### Finding the biaxial strain in the (100) plane that gives Ge (P4_32_12) a target mean nearest-neighbour distance

For Ge (P4_32_12), the biaxial strain in the (100) plane is changed until the mean nearest-neighbour distance comes to 2.4830 Å, within 0.0006 Å. Method: LDA. Program: VASP. Runs are available only at -1.5, 0, +1.5 and +3 %.

At 0 %, the first run gives 2.4748 Å. So far the value is too low. The search moves to +3 % because stretching a crystal usually moves its atoms apart. Result: 2.4846 Å. The target lies between the results at 0 % and +3 %. So the next run is at +1.5 %, between them. It gives 2.4817 Å. Settings +1.5 % and +3 % bracket the target of 2.4830 Å. Both miss the tolerance. +1.5 % comes closest, with 2.4817 Å. The target would be reached at about +2.2 % on a straight line between them.

Runs, in the order made:

| strain (%) | mean nearest-neighbour distance (Å) |
|---|---|
| 0 | 2.4748 |
| 3 | 2.4846 |
| 1.5 | 2.4817 |